**Selection of crystals that contain phosphorus by maximum zone-centre phonon frequency without LO shift**

Which of 10 crystals that contain phosphorus has a maximum zone-centre phonon frequency without LO shift of 694.8 cm⁻¹, within 10.0 cm⁻¹? The maximum zone-centre phonon frequency without LO shift is calculated for one candidate at a time with revPBE in GPAW 26.7.0.

The table lists the known mean atomic mass of every candidate.

```
candidate           mean atomic mass (u)
GaP (zinc blende)                   50.3
In2AsP (P-4m2)                      83.9
Al3As2P (Imm2)                      43.6
GaAlP2 (P3m1)                       39.7
CaGa2P2 (P6_3/mmc)                  48.3
InBAsP (R3m)                        57.9
MgBe2P2 (P-3m1)                     20.9
NbP (I4_1md)                        61.9
Al2AsP (P-4m2)                      40.0
GaBP2 (P3m1)                        35.6
```

For crystals that contain phosphorus, earlier results indicate that the maximum zone-centre phonon frequency without LO shift mostly falls as the mean atomic mass rises: a higher mean atomic mass usually means a lower maximum zone-centre phonon frequency without LO shift. This informs the selection. The first calculation, of In2AsP, yields 275.5 cm⁻¹. To raise the result, GaBP2, with a lower mean atomic mass of 35.6 u, is calculated next: 688.7 cm⁻¹. This crystal is therefore the one sought, and the search ends.